This section searches 15 crystals that contain strontium for a formation energy of -1.921 eV/atom ± 0.100 eV/atom. Calculations use SevenNet-l3i5 in SevenNet, one candidate at a time. Values of the mean nearest-neighbour distance, known from earlier calculations, are:

```
candidate             mean nearest-neighbour distance (Å)
Sr3LiRuO6 (R-3c)                                   2.1596
BaSr2HfTi2O9 (P-3m1)                               2.1602
SrHfP2 (R-3m)                                      2.7661
BaSrIrO4 (I4mm)                                    2.1987
SrCd2Sb2 (P-3m1)                                   3.0201
SrHF (P4/nmm)                                      2.5200
SrHg2Si2 (Imm2)                                    2.6765
Sr4NbAsO8 (C2/m)                                   2.1604
Sr2Nb2O7 (Cmc2_1)                                  2.0357
BaSrTiSnO6 (P4mm)                                  2.1654
SrCu2Ge2 (I4/mmm)                                  2.6488
Sr2ZrTiO6 (I4/m)                                   2.1264
SrO (rock salt)                                    2.6031
SrScSi4 (I-4m2)                                    2.5875
Sr2Cd5Cu5 (P-6m2)                                  2.7710
```

Trend used for selection, valid for crystals that contain strontium: a larger mean nearest-neighbour distance usually goes with a higher formation energy, according to earlier results.

The search starts with SrCu2Ge2, which gives -0.373 eV/atom.

Since the value is above the target, BaSrIrO4 is chosen for its smaller mean nearest-neighbour distance (2.1987 Å). Result: -1.887 eV/atom.

The crystal sought has been found, after two runs.